Target: a mean nearest-neighbour distance of 2.4312 Å for W2SeS3 (single layer), within 0.0010 Å. To get there, the strain along a shortest lattice vector under uniaxial stress is changed and each run is calculated in VASP with PBE. We can set up runs at 0, +1, +2 and +4 % and at no other setting.

Beginning with 0 %, the value comes out at 2.4384 Å. First run used the outermost setting, and the value was too high. That leaves settings on one side only. Next: +2 %, which gives 2.4343 Å. On a linear estimate the target lies at about +3.5 %. The closest setting that can be run is +4 %: 2.4283 Å. Between +2 % and +4 % the result passes 2.4312 Å, yet both miss the tolerance. There is no setting in between. Best available: +4 %, giving 2.4283 Å. By a straight line between the two, the target would be reached at roughly +3.0 %.